For Si2GeN4 (Pm) I look for the biaxial strain in the (100) plane that brings the minimum direct gap to 4.972 eV, give or take 0.020 eV, using HSE06@PBE in GPAW 26.7.0. Before these calculations I had relaxed all crystal structures with PBE. The settings available to me are -1.5, -0.75, 0, +0.75 and +1.5 %, and no others.

I start at 0 %, which gives 5.062 eV. That is too high, and one run does not tell me which way to move, so I try -0.75 % next. It gives 5.135 eV. Drawing a straight line through the last two results, I expect the target near +0.92 %. I run the closest setting, +0.75 %, and get 4.971 eV. That is within the tolerance, so I stop here after three runs.